**Locating a given formation energy among crystals of space group Pmmm that contain molybdenum**

To identify which of 11 crystals of space group Pmmm that contain molybdenum had a formation energy of 0.3300 eV/atom within 0.0200 eV/atom, the candidates were calculated individually with PET-MAD-S 1.6 in UPET 0.3.1.

The candidates are listed below together with their mean atomic mass, which was known in advance.

```
candidate	mean atomic mass (u)
AgPtW3Mo3	142.8
WMoB8	36.6
WMo	139.9
TiMoSi2	50.0
Ti2NbRu4Mo	86.1
Ta3Mo5	127.8
Hf2TiMoSi4	76.6
TaNbMo2Si4	72.3
TaW2Mo	161.1
VMoSi2	50.8
Ru3Mo	99.8
```

The choice of candidates was guided by earlier results for crystals of space group Pmmm that contain molybdenum, in which the formation energy was mostly higher where the mean atomic mass was higher.

The search began with Ta3Mo5, which gave a formation energy of -0.1099 eV/atom.

As the value fell short of the target, the next candidate was AgPtW3Mo3, whose mean atomic mass was higher at 142.8 u. The result was 0.3235 eV/atom.

With this result the search was complete, as the crystal met the target.